# Finding a crystal with a set density of states near the Fermi level among crystals that contain praseodymium

The task is to find which of 16 crystals that contain praseodymium has a density of states near the Fermi level of 1.644 states/eV per atom, within 0.060 states/eV per atom. The density of states near the Fermi level is calculated one candidate at a time with PBEsol in VASP. Previous calculations provide the mean nearest-neighbour distance of all candidates, as follows:

| candidate | mean nearest-neighbour distance (Å) |
|---|---|
| Pr2MgSnO6 (P4/mmm) | 2.10 |
| Pr2MnN2Cl2 (I4/mmm) | 2.35 |
| Pr3InN (Pm-3m) | 2.63 |
| PrFeNi4 (P-6m2) | 2.47 |
| PrScZnAg (P4mm) | 2.91 |
| PrZnPO (R-3m) | 2.35 |
| PrFeS3 (cubic perovskite) | 2.43 |
| NaPrS2 (R-3m) | 2.83 |
| PrB6 (Pm-3m) | 1.83 |
| Pr2TiCoO6 (Fm-3m) | 2.04 |
| Pr2Ge2Sn (P4/mbm) | 2.80 |
| PrNi2B2C (I4/mmm) | 1.86 |
| PrSbTe (P4/nmm) | 3.12 |
| PrCdAu2 (Heusler) | 3.02 |
| Pr2SO2 (P-3m1) | 2.44 |
| PrAl3Cu (I4mm) | 2.53 |

For crystals that contain praseodymium, earlier results suggest a trend: the mean nearest-neighbour distance and the density of states near the Fermi level tend to rise together, so those with a larger mean nearest-neighbour distance mostly have a higher density of states near the Fermi level. This guides which one to pick.

The search begins with PrFeS3. Its density of states near the Fermi level is 2.624 states/eV per atom. This is more than the target, which points toward a smaller mean nearest-neighbour distance. Pr2TiCoO6, with 2.04 Å, gives 1.917 states/eV per atom. A linear estimate from the last two runs gives a mean nearest-neighbour distance of roughly 1.89 Å. The nearest crystal still available is PrNi2B2C (1.86 Å), with a result of 1.668 states/eV per atom. This crystal is the answer, since its result is within the tolerance of the target.